The question now is at which biaxial strain in the (100) plane the volume per atom of Al8Cu3Pt (C222) reaches 14.78 Å³, to within 0.03 Å³. I answer it with PET-OMAD-S calculations in UPET. Runs are possible at -3, -2, -1 and 0 %, and at no other settings.

The first run, at 0 %, gives 14.87 Å³.

I have a value that is too high. Because stretching a crystal usually gives it more volume, the next setting to try is -1 %, and it yields 14.71 Å³.

I end the search without a match. Settings -1 % and 0 % bracket 14.78 Å³, yet both miss it by more than the tolerance. I report -1 %, the closer one, with 14.71 Å³, and note that linear interpolation puts the target near -0.6 %.